### Finding a target net spin moment per atom in crystals of three elements

This search covers 13 crystals of three elements. The target is a net spin moment per atom of 0.606 μB, within 0.060 μB, and each candidate gets its own MS2 run in VASP 6.6.1. All crystal structures had been relaxed with PBE before these calculations.

Earlier calculations provide the following values of density of states near the Fermi level for the candidates.

```
candidate	DOS within 0.2 eV of the Fermi level (states/eV per atom)
AlCo2Cu (P-6m2)	0.440
NbCrN2 (P3m1)	0.510
NbV2Zn (Ama2)	0.965
Mn3FeP4 (Pm)	0.382
Co2BrN (P3m1)	0.993
Fe2Ni5Pt (Pmmm)	0.613
Mn6GePb (P4/mmm)	0.614
Zr2FeB2 (P4/mbm)	0.186
Mn6GeSn (P4/mmm)	0.658
CsMn2P2 (I4/mmm)	0.522
NaDyS2 (R-3m)	0.666
Mn3FeSb4 (P2/m)	0.448
VGeO4 (Cmmm)	0.218
```

Among crystals of three elements, density of states near the Fermi level and net spin moment per atom mostly rise together: a higher density of states near the Fermi level tends to mean a larger net spin moment per atom. This guides our choice. First candidate: CsMn2P2, with 0.795 μB. Too high. Next is Mn3FeSb4, whose density of states near the Fermi level is lower, at 0.448 states/eV per atom. The result is 1.498 μB. Mn3FeSb4 does not follow the rule of thumb and lands further off. The density of states near the Fermi level is not the whole story. We go on. Since the result is too high, the next candidate has a lower density of states near the Fermi level: Zr2FeB2, at 0.186 states/eV per atom, giving 0.000 μB. Fitting a straight line to the last two results points to about 0.292 states/eV per atom in density of states near the Fermi level. Among those left, VGeO4 is nearest with 0.218 states/eV per atom. Its result is 0.167 μB. Too low. Next is Mn3FeP4, whose density of states near the Fermi level is higher, at 0.382 states/eV per atom. The result is 0.604 μB. That is the crystal we were after. The search ends.